At what pressure is the lattice parameter a of W3Si4Ge2 (Cm) equal to 8.5143 Å, within 0.0040 Å? We settle this with LDA calculations in SIESTA. Calculations can be done at 0, 2, 4 and 8 GPa and at no other settings.

Our first calculation is at 0 GPa, and it gives 8.5395 Å.

The current value is too high. From physics, pressure usually shortens the lattice parameters, so the search moves on to 4 GPa. The result is 8.4944 Å.

From a linear estimate, the target should lie near 2.2 GPa. The closest setting available is 2 GPa, giving 8.5163 Å.

This lands close enough to 8.5143 Å, and we stop.